# Searching crystals that contain palladium for a target mean nearest-neighbour distance

In this example we search 14 crystals that contain palladium for a mean nearest-neighbour distance of 2.585 Å, allowing 0.010 Å, and we calculate the mean nearest-neighbour distance of one candidate at a time with LDA in VASP 6.6.1.

For each candidate the mean atomic mass is already known, as the following table shows.

```
candidate     structure  mean atomic mass (u)
Pd3Pt            I4/mmm                 128.6
LiPd2Sn         Heusler                  84.6
MnPdGe            P-62m                  78.0
Pd3Pt2Ge2Sn3       P3m1                 121.1
Fe3CoPd8           P2/m                  89.8
Pd2GeSn          Pmn2_1                 101.0
FePd6Si          P4/mmm                  90.3
Mg3Pd3P4          P-43m                  51.6
BePd          CsCl type                  57.7
Al2PdSi2          P-3m1                  43.3
Fe2Pd3             R-3m                  86.2
MnPd          CsCl type                  80.7
Pd3PtGe4             Pm                 100.6
NiPdGe2          Pmc2_1                  77.6
```

Earlier results for crystals that contain palladium show that those with a higher mean atomic mass mostly have a larger mean nearest-neighbour distance, and this guides our choice among the candidates. The first candidate is NiPdGe2, and the calculation gives a mean nearest-neighbour distance of 2.376 Å. Since the value is too low, the search turns to a higher mean atomic mass, choosing Pd3Pt2Ge2Sn3 (121.1 u). It gives 2.582 Å. The result lies close enough to the target of 2.585 Å, and this crystal is therefore the one sought.